Which of the 11 crystals of three elements has a density within 0.2 g/cm³ of 6.6 g/cm³? I calculated the candidates in turn with PET-OMAD-S, using UPET.

Below, the candidates are listed with their mean atomic mass, known in advance.

\begin{tabular}{lr}
\hline
candidate & mean atomic mass (u) \\
\hline
Ca2Sn3Pb3 (P-4m2) & 132.2 \\
Na4SeS (P4/mmm) & 33.8 \\
GaInO3 (P6\_3/mmc) & 46.5 \\
Hf2N2O (Cm) & 80.2 \\
Hf2GeN4 (Pm) & 69.4 \\
TaNbW2 (C2/m) & 160.4 \\
RuMo7N8 (P-3m1) & 55.3 \\
GaCu6Sn (Pmm2) & 71.2 \\
CoNiGe2 (Pmn2\_1) & 65.7 \\
Ga2In3N5 (Cm) & 55.4 \\
In6MoO12 (R-3) & 51.4 \\
\hline
\end{tabular}

Earlier results for crystals of three elements show that those with a higher mean atomic mass mostly also have a higher density, and this is used to guide the choice of candidates.

The calculation for GaCu6Sn, the first candidate, gives 9.2 g/cm³. That is too high, so the next candidate should have a lower mean atomic mass: GaInO3, at 46.5 u. It gave 6.7 g/cm³. With this result, the crystal sought has been found, after two runs.